Among 11 crystals that contain tellurium, we look for one with an effective hole mass of 0.38 mₑ, to within 0.01 mₑ. Calculations use r2SCAN in GPAW, one candidate per run. Structural relaxation was done beforehand, with r2SCAN+D3(BJ). Earlier calculations give the following values of band gap for the candidates:

```
candidate       structure  band gap (eV)
Ga8Te3Se3S2            Pm          1.095
Al5Ga3Te3Se3S2         Pm          1.311
Ga2TeSe             P-3m1          0.971
Al2TeSe              P3m1          1.350
AlTe                 C2/m          1.793
Al8Te3Se3S2            Pm          1.268
Al2Ga6TeSe7          P3m1          0.861
Al7GaTe3Se3S2          Pm          1.355
InTe                 C2/m          1.083
Al2Ga6Te3Se3S2         Pm          1.240
GaTe                 C2/m          1.312
```

We choose candidates with one rule in mind: in earlier results for crystals that contain tellurium, those with a larger band gap mostly had a larger effective hole mass.

The calculation for Al2Ga6TeSe7, our first candidate, gives an effective hole mass of 0.28 mₑ. Because the result is too low, Al2Ga6Te3Se3S2 is calculated next. Its band gap of 1.240 eV is larger, and it yields 0.38 mₑ. That matches the target within the tolerance. This crystal is the one we were looking for.